**Biaxial strain in the (0001) plane needed to reach a target volume per atom in GaN (wurtzite)**

The task is to find the biaxial strain in the (0001) plane at which GaN (wurtzite) has a volume per atom of 11.27 Å³, to within 0.02 Å³. The calculations use Tersoff in LAMMPS 22 Jul 2025. For this question, results exist at -1.5, -0.75, 0, +0.75 and +1.5 % only.

The first run, at 0 %, gives 11.38 Å³.

The value so far is too high. Since stretching a crystal usually gives it more volume, the next setting to try is −1.5 %, which gives 11.15 Å³.

A straight line through the last two runs reaches the target at about −0.72 %. The nearest available setting is −0.75 %, which gives 11.26 Å³.

That result is close enough to the target of 11.27 Å³, and no further runs are needed.